The question is which share of Ni replaced by Pd brings the lattice parameter a of Ni2CuSn (Heusler) to 6.20 Å, within 0.01 Å. Each run uses PBEsol in VASP 6.6.1. Only the settings 0, 25, 50, 87.5 and 100 % are available for runs.

The first run, at 0 %, gives 5.90 Å.

The first run sat at the edge of the settings and fell short. Only one side is left to try. 50 % comes next and yields 6.09 Å.

The last two runs, joined by a straight line, point to about 79 %. 87.5 % is the closest available and gives 6.20 Å.

That meets the target of 6.20 Å within tolerance. The search stops here, after three runs.